We search for the biaxial strain in its plane that brings the minimum direct gap of WSeS (single layer) to 1.72 eV. The tolerance is 0.02 eV. All runs use PBEsol in VASP 6.6.1. We can run at -1.5, -0.75, 0, +0.75 and +1.5 %. No other settings are possible.

The first run, at 0 %, gives 1.83 eV. This is too high. One run does not show which way to go. A second run at +1.5 % gives 1.63 eV. A linear estimate from the last two runs points to about +0.82 %. We run at +0.75 %, the closest setting available. The result is 1.73 eV. This falls within the tolerance of the target value, 1.72 eV. The search ends after three runs.